At what biaxial strain in the plane normal to [001] is the pressure of MoTe2 (P6_3/mmc) equal to 2.45 GPa, within 0.20 GPa? We answer with PBE+D3(BJ) runs in the unnamed code. Runs are possible only at -3, -2.4, -1.8 and -1.2 %.

A first run at -1.8 % yields 2.02 GPa. So far the result is too low, and stretching a crystal lowers the pressure in it. This points to -3 %, which gives 3.54 GPa. Drawing a straight line through the last two points puts the target near -2.14 %. We run the nearest setting, -2.4 %, and get 2.77 GPa. Result: no setting found. The neighbours -2.4 % and -1.8 % bracket 2.45 GPa, both outside the tolerance, and -2.4 % comes closer, at 2.77 GPa. Interpolating linearly, 2.45 GPa would be reached at about -2.14 %.

The runs are listed below in the order in which they were made.

| strain (%) | pressure (GPa) |
|---|---|
| -1.8 | 2.02 |
| -3 | 3.54 |
| -2.4 | 2.77 |